# Which of the point defects in crystals that contain oxygen has the wanted change in volume per atom

Which crystal, of 12 point defects in crystals that contain oxygen, reaches a change in volume per atom of 12.6 %, within 0.3 %? Candidates are calculated singly with PBEsol in the unnamed plane-wave code.

From earlier calculations, the distance to the site's neighbours is known for every candidate:

```
candidate   crystal structure                      defect  mean distance to neighbours (Å)
LiNbO3                    R-3  Ni-doped, cell of 40 atoms                           2.1157
ZnCdO2                   R-3m  Au-doped, cell of 28 atoms                           2.3666
TaInO4                   P2/c                     12.5% P                           2.5154
SiGe3O8                    C2   B-doped, cell of 48 atoms                           1.4646
ZrHfTi2O8                Cmm2                       25% V                           1.9446
ZnGa2O4                spinel  Cu-doped, cell of 28 atoms                           1.9678
Zr3GeO8                  Cmmm   N-doped, cell of 24 atoms                           2.1091
Zr3HfO8                 I-42m  Nb-doped, cell of 48 atoms                           2.0000
BiSeO                  I4/mmm   N-doped, cell of 30 atoms                           2.2873
V2O3                     R-3c   F-doped, cell of 40 atoms                           2.1080
ScTaPb2O6                Amm2  Cu-doped, cell of 40 atoms                           2.0112
Mg2Zn3CdO6               P3m1                    16.7% Ga                           2.0598
```

Among point defects in crystals that contain oxygen, a larger distance to the site's neighbours has mostly gone with a larger change in volume per atom in earlier results. The choice follows this trend. Starting with F-doped V2O3 gives 0.8 %. Since the value is too low, TaInO4 with 12.5% P is tried next for its larger distance to the site's neighbours of 2.5154 Å. It gives 12.5 %. This crystal meets the target of 12.6 %, and the search ends after two runs.